Using PET-MAD-S 1.6 in UPET 0.3.1, I search for the share of Nb replaced by V that gives Nb4N5 (I4/m) a lattice parameter a of 6.842 Å, with a tolerance of 0.010 Å. Only the following settings can be used for a run: 0, 25, 50, 75 and 100 %.

At 50 %, the first calculation yields 6.699 Å. The value is below the target. With a single run I cannot tell which direction raises it, so I try 100 % next and get 6.397 Å. The straight line through the last two results crosses the target at about 26 %. At the nearest setting, 25 %, I get 6.802 Å. The direction was right, but the step fell short, so the next run is at 0 %. It yields 6.875 Å. No setting meets the target. Settings 0 % and 25 % are neighbours, and 6.842 Å falls between their results, yet both miss by more than the tolerance. I report 0 % as the closest, at 6.875 Å, and note that linear interpolation puts the target near 11 %.